The aim is to find the biaxial strain in the plane normal to [001] at which Ga (Fmmm) has a shortest interatomic distance of 2.646 Å (tolerance 0.002 Å). Calculations were run with PBE+D3(BJ) in the unnamed code. The available settings are limited to 0, +0.27, +2.91 and +4.39 %.

The first run, at 0 %, gives 2.671 Å.

The first run used a setting at one end of the available range, and its value was too high. Only settings on one side therefore remain, and the next is +2.91 %, which gives 2.645 Å.

This is within the tolerance of the target, so the search ends here.